Question: at which strain along [010] under uniaxial stress does the density of Si2GeN4 (Pm) reach 4.04 g/cm³, within 0.01 g/cm³? Calculations with LDA in GPAW answer it. Runs are possible only at the following settings: -2, -1, 0, +1 and +2 %.

The search starts at +2 %, which gives 3.95 g/cm³. The result so far is too low. As stretching a crystal usually lowers its density, the search moves to 0 %, which yields 4.00 g/cm³. Drawing a straight line through the last two results puts the target near -1.6 %. The run at -2 %, the nearest setting, gives 4.04 g/cm³. That is within the tolerance. The search stops here, after three runs.